At which biaxial strain in the (001) plane does InCuGeSe4 (I-4) attain an in-plane stress of 0.7 GPa, to within 0.1 GPa? This was determined from AM05 calculations performed with VASP 6.6.1. Calculations are available only at the following settings: -2, -1, +1 and +2 %.

The first setting, +1 %, gives a value of 0.4 GPa. Because more stretching needs more tensile stress, a value that is too low indicates on which side the target lies. The next run was therefore made at +2 % and yielded 0.7 GPa. The tolerance is thus satisfied, and the search terminates after two runs.